The question is at which pressure the density of Ti2Ta3NbC6 (C2) reaches 10.43 g/cm³, within 0.03 g/cm³. It is answered by calculations with optB88-vdW in CP2K 2026.2. At settings other than 0, 5, 10 and 20 GPa, no runs could be done.

The calculation at 0 GPa serves as a starting point and gives 10.19 g/cm³.

It is known that pressure raises the density. With the current value too low, the search therefore moves to 5 GPa, where the result is 10.36 g/cm³.

The last step went in the right direction but not far enough. The next run is at 20 GPa, further along, and gives 10.82 g/cm³.

The runs at 5 GPa and 20 GPa lie on either side of the target, and 10 GPa is chosen between them. The calculation gives 10.52 g/cm³.

The target of 10.43 g/cm³ falls between the results for 5 GPa and 10 GPa, two adjacent settings, and outside the tolerance of both. The result for 5 GPa, 10.36 g/cm³, is the closer. Connecting the two results by a straight line gives about 7.2 GPa as the point where the target is reached.